This entry records a search for the strain along [001] under uniaxial stress that brings the transverse strain of Rb2CaMgF6 (Fm-3m) to −0.22 %, with a tolerance of 0.02 %. Each run uses PBE in GPAW 26.7.0. The settings open to calculation are limited to -1, -0.5, +0.5 and +1 %.

The initial calculation, at −1 %, returns 0.23 %. At this stage the result is too high. It is known that a crystal that is stretched in one direction usually shrinks across it, so the search moved to −0.5 %, which gave 0.12 %.

A straight line through the last two runs reaches the target at about +1.05 %. The nearest available setting is +1 %, which gives −0.22 %. This lies within the tolerance, so the search ends here.